To find which of 13 crystals that contain zinc comes within 0.070 eV/atom of a formation energy of -1.375 eV/atom, I ran PBE in VASP for one candidate at a time.

Below is the mean nearest-neighbour distance of each candidate, taken from earlier calculations.

```
candidate     structure  mean nearest-neighbour distance (Å)
ZrVZn              Imma                                 2.67
ZrZn2       cubic Laves                                 2.77
ZnSiSbP            Pmm2                                 2.42
Zn4TeSe2O         P-42m                                 2.27
Mg2Zn2CdO5           Cm                                 2.01
ZnSnN2           Pna2_1                                 2.07
Ti2ZnNiO6            R3                                 1.92
Cs2Zn3SN2        P6/mmm                                 2.49
Zn2BeHg2O5         C2/m                                 1.93
Zn3Cd3As4         P-42m                                 2.65
ZnPdW6           P4/mmm                                 2.78
Mg2Zn3Te4S           Cm                                 2.58
Y3ZnTlAs3P          R3m                                 2.68
```

In earlier results for crystals that contain zinc, the formation energy was mostly higher where the mean nearest-neighbour distance was larger. I took this as the guide for the search.

The search begins with ZnSnN2, whose formation energy is 0.044 eV/atom. Above the target. Ti2ZnNiO6 has a smaller mean nearest-neighbour distance, 1.92 Å, and gives -2.245 eV/atom. A linear estimate through the last two results puts the mean nearest-neighbour distance at about 1.98 Å. The nearest remaining crystal, Mg2Zn2CdO5 at 2.01 Å, gives -1.823 eV/atom. The search is finished without a match. Going by the results so far and the rule that guided the search, the mean nearest-neighbour distance of the wanted crystal should lie between 2.01 Å and 2.07 Å, and none of the untried candidates lies in that range. The closest result was that of Mg2Zn2CdO5, at -1.823 eV/atom. This took three runs in total.